## Picking a crystal from crystals of space group C2/m by its density

Which of 12 crystals of space group C2/m has a density of 4.028 g/cm³, within 0.300 g/cm³? To find out, the density is calculated with SevenNet-l3i5 in SevenNet, one candidate at a time.

The following table gives the known mean atomic mass for every candidate.

| candidate | mean atomic mass (u) |
|---|---|
| In3WMo2O12 | 51 |
| Al3In5N8 | 48 |
| CsRbLu2Se4 | 111 |
| Ta2Br | 147 |
| Zr2SiGeO8 | 34 |
| K2CuF4 | 31 |
| ZrAl5C6 | 25 |
| PdPtTe4 | 135 |
| LaYSi2O7 | 36 |
| TlAu7O4 | 137 |
| Zr2V2ReW | 109 |
| CoNi2Rh | 70 |

Among crystals of space group C2/m, the mean atomic mass and the density tend to rise together in earlier results, so a higher mean atomic mass points to a higher density. This helps decide where to look.

For Ta2Br, the first crystal tried, the result is 12.481 g/cm³. That is too high, so the next candidate should have a lower mean atomic mass: ZrAl5C6, with 25 u. It gives 3.901 g/cm³. This result is close enough to the target of 4.028 g/cm³, which makes this crystal the one sought.